Finding the pressure that gives Bi (Pm-3m) a chosen density

For Bi (Pm-3m), the density should reach 10.107 g/cm³, within 0.030 g/cm³. The task is to find the pressure at which this happens. Each run is a PBE calculation in GPAW. The set of possible settings is 0, 1, 2 and 3 GPa, and no others can be run.

The search begins at 0 GPa. Here the result is 9.887 g/cm³. So far the result is too low. Since pressure raises the density, the next setting should be 2 GPa. The run with 2 GPa gives 10.279 g/cm³. I drew a straight line through the last two results. It meets the target at about 1.1 GPa. The nearest setting is 1 GPa, which gives 10.090 g/cm³. The result matches 10.107 g/cm³ within the tolerance. So the search stops after three runs.